The goal is the strain along [100] under uniaxial stress that brings the minimum direct gap of SrCa2Ti3O9 (Amm2) to 4.9 eV, within 0.1 eV. We calculate with GLLB-SC in GPAW 26.7.0. A prior relaxation with PBEsol provides the crystal structures for these calculations. The data set contains runs at -4.5, -3, -1.5 and 0 % only.

At 0 %, the first calculation yields 4.4 eV. A value that is too low at the outermost setting leaves only one direction open. The search therefore tries -1.5 % next and obtains 4.6 eV. The last step goes the right way but not far enough, so the next run moves on to -4.5 %. It gives 4.9 eV. That matches the target of 4.9 eV within the tolerance, and the search ends after three runs.